The question is at which biaxial strain in the (001) plane the volume per atom of LaAlSi (I4_1md) reaches 23.246 Å³, within 0.050 Å³. Calculations with PET-OMat-S in UPET 0.3.1 answer it. Only the settings -1, 0, +1 and +2 % are available for runs.

At 0 %, the first run gives 22.932 Å³. The last result was too low. It follows from physics that stretching a crystal usually gives it more volume. The search accordingly proceeds to +2 %. The run gives 23.567 Å³.

The last two results define a straight line. It meets the target near +1.0 %. The next run is at +1 %, the nearest available setting, and gives 23.249 Å³. The target of 23.246 Å³ is met within the tolerance. The search stops here.